### Finding a wanted band gap among crystals that contain nitrogen

Find one of 12 crystals that contain nitrogen whose band gap is 1.48 eV, within 0.10 eV. You compute the candidates one after another using PBE+D3(BJ) in GPAW. You start from structures that were already relaxed with PBEsol. The table gives the mean atomic mass, already known, for every candidate.

| candidate | structure | mean atomic mass (u) |
|---|---|---|
| Si2N2O | Cmc2_1 | 20 |
| AlIn2N3 | P3m1 | 50 |
| LiCdN | P2_1/c | 44 |
| Ge2N2O | Cmc2_1 | 38 |
| Si3Ge3N8 | P-6 | 30 |
| MgSiN2 | R3m | 20 |
| GaIn4Sb3N2 | Imm2 | 92 |
| Al5Ga5C6N2 | P3m1 | 32 |
| GaAlN2 | R-3m | 31 |
| In2AsN | P-4m2 | 80 |
| GaIn2As2N | P3m1 | 77 |
| Al5InN6 | P3m1 | 28 |

Past results for crystals that contain nitrogen guide the search. In these crystals a higher mean atomic mass mostly means a smaller band gap. You start with MgSiN2, which gives 1.61 eV. Since the value exceeds the target, Al5InN6 comes next, with a higher mean atomic mass of 28 u. It gives 1.48 eV. The value is close enough to 1.48 eV, so this crystal is the answer.